# Selecting among crystals with the cubic Laves structure by their Young's moduli

The aim is to find, among 10 crystals with the cubic Laves structure, one with a Young's modulus of 119.28 GPa to within 5.00 GPa. I compute the Young's modulus for one candidate at a time using MACE-MPA-0 in MACE 0.3.16.

The table gives the mean nearest-neighbour distance of every candidate, as obtained in earlier calculations.

| candidate | mean nearest-neighbour distance (Å) |
|---|---|
| BaAl2 | 3.1892 |
| KSb2 | 3.4352 |
| NbZn2 | 2.6702 |
| LiAg2 | 2.9423 |
| LuMg2 | 3.1568 |
| CaAl2 | 2.9836 |
| KBi2 | 3.5882 |
| ThPt2 | 2.9270 |
| TiZn2 | 2.6653 |
| CsHg2 | 3.6522 |

Among crystals with the cubic Laves structure, a larger mean nearest-neighbour distance has mostly gone with a lower Young's modulus in earlier results, and I rely on this to choose among the candidates.

I start with CaAl2, whose Young's modulus comes out as 99.11 GPa. Too low. A crystal with a smaller mean nearest-neighbour distance comes next, namely ThPt2 at 2.9270 Å, which gives 111.36 GPa. With the result below the target, I move to NbZn2, whose mean nearest-neighbour distance of 2.6702 Å is smaller. The calculation gives 184.10 GPa. I conclude the search after three runs without finding the wanted crystal. The search rule, together with the computed values, places the required mean nearest-neighbour distance between 2.6702 Å and 2.9270 Å, and none of the candidates not yet tried lies there. Of all results, the value for ThPt2, 111.36 GPa, came closest.